Looking among crystals of space group R-3m for a given density

I go through 11 crystals of space group R-3m one by one, calculating the density with LDA in VASP, until one is within 0.200 g/cm³ of 5.704 g/cm³.

The mean atomic mass is already known for every candidate:

```
candidate  mean atomic mass (u)
MgZrSb2                      90
IrRu                        147
Li6ZnCd                      27
Nb4AlN5                      47
In2Se3                       93
NaAsF4                       29
SrZrN2                       52
AlGaAg2O4                    47
AlNiCu6                      58
CoPdSi4                      46
Ca2O                         32
```

In earlier results for crystals of space group R-3m, mean atomic masses and densities mostly rise together, a higher mean atomic mass with a higher density. That guides which candidate I try.

1. I begin with In2Se3 and get 6.496 g/cm³.
2. That is above the target. I move to a lower mean atomic mass and take MgZrSb2 (90 u), which gives 6.092 g/cm³.
3. Above target, so I go to AlNiCu6, with a lower mean atomic mass of 58 u, and get 8.680 g/cm³.
4. The result for AlNiCu6 moved away from the target, against the rule of thumb, so mean atomic mass is not all that counts. I carry on. Since the value is too high, I pick Ca2O, whose mean atomic mass is lower at 32 u. Result: 2.659 g/cm³.
5. The linear estimate from the last two results is a mean atomic mass of roughly 45 u. The closest remaining candidate is CoPdSi4, at 46 u. Result: 5.565 g/cm³.

It matches 5.704 g/cm³ within the tolerance, so this is the crystal I wanted.